The search ran over 9 crystals that contain bismuth, looking for a bulk modulus of 147.64 GPa within 4.00 GPa. Candidates were calculated one after another with MACE-MPA-0 in MACE 0.3.16.

Here is the formation energy for each candidate, as known from earlier calculations.

| candidate | formation energy (eV/atom) |
|---|---|
| LaIn2BiO6 (P-3m1) | -2.09 |
| K2TlBi3S6 (C2/m) | -0.69 |
| AlGaBiSb (R3m) | -0.06 |
| AlGa2InBi3As (Cm) | -0.03 |
| LiSn2BiO6 (P4/mmm) | -1.53 |
| Ni3SnBi (P-6m2) | 0.01 |
| NaTa2BiO6 (Fm-3m) | -2.33 |
| PdPt3BiSb7 (R3) | -0.41 |
| KLiBi2O6 (R3) | -1.25 |

For crystals that contain bismuth, earlier results suggested that when the formation energy was higher, the bulk modulus was mostly lower. That steered the choice.

We picked PdPt3BiSb7 to start with, and it came out at 87.30 GPa.

To bring the value up, the next pick had a lower formation energy. It was LiSn2BiO6, whose formation energy was -1.53 eV/atom, and the result was 149.87 GPa.

So this crystal was the one, and the search ended.